# Locating the share of Te replaced by Se at which GeTe (R3m) reaches a set lattice parameter c

For GeTe (R3m), which share of Te replaced by Se brings the lattice parameter c to 10.55 Å, within 0.04 Å? Each trial is a PBEsol calculation in CP2K. The available settings are 0, 25, 50, 75 and 100 %. There are no runs at any other setting.

First run, at 75 %: 10.20 Å.

Too low, and one run alone gives no direction. At 25 % the result is 10.52 Å. That meets the target of 10.55 Å within the tolerance, which ends the search.